We screen 11 films with (101) faces for a work function of 4.657 eV, with a tolerance of 0.050 eV. Each calculation uses PBEsol in Quantum ESPRESSO and treats a single candidate.

Earlier calculations give the mean nearest-neighbour distance of each candidate, as listed below.

| candidate | crystal structure | film | mean nearest-neighbour distance (Å) |
|---|---|---|---|
| CuO(101) | P4_2/mmc | 12.6 Å | 1.88 |
| Na2Au(101) | I4/mcm | 6.6 Å | 2.88 |
| BaMn2AsP(101) | – | 7 Å, As at the surface | 2.45 |
| CaCo2As2(101) | – | 11 Å, As at the surface | 2.38 |
| AlNi(101) | CsCl type | 12.2 Å | 2.45 |
| InTe(101) | I4/mcm | 10.7 Å | 2.88 |
| Ca3Co6As4P2(101) | – | 11 Å, P at the surface | 2.35 |
| Al4CuRh(101) | – | 8 Å, Rh at the surface | 2.45 |
| CoNiSi4(101) | P4/mmm | 9.2 Å | 2.29 |
| AuPt(101) | P4/mmm | 9.1 Å | 2.71 |
| NiMo2(101) | I4/mcm | 5.5 Å | 2.42 |

Earlier results for films with (101) faces show that a larger mean nearest-neighbour distance mostly goes with a smaller work function. This trend guides the choice of candidates. We start with BaMn2AsP(101), which gives 4.088 eV. Since the value is below the target, we try CoNiSi4(101), with a smaller mean nearest-neighbour distance of 2.29 Å. This gives 5.073 eV. Fitting a straight line to the last two results gives a mean nearest-neighbour distance of about 2.36 Å. Of the candidates left, Ca3Co6As4P2(101) lies closest with 2.35 Å. The calculation returns 4.661 eV. It matches 4.657 eV within the tolerance. The search ends after three runs.